## Target electron affinity for WMoSe4 (single layer): scan of strain along the line at right angles to a shortest lattice vector under uniaxial stress

Which strain along the line at right angles to a shortest lattice vector under uniaxial stress gives WMoSe4 (single layer) an electron affinity of 3.680 eV within 0.010 eV? Runs with LAK in VASP answer this. Prior structure relaxation: PBEsol. Runs are possible only at 0, +1.2, +2.4 and +3.6 %.

Starting at 0 %, the result is 3.622 eV. +1.2 % is tried next, as the first run, made at the outermost setting, came out too low and left settings on one side only. Result: 3.678 eV. The search is complete after two runs, as this result lies within tolerance.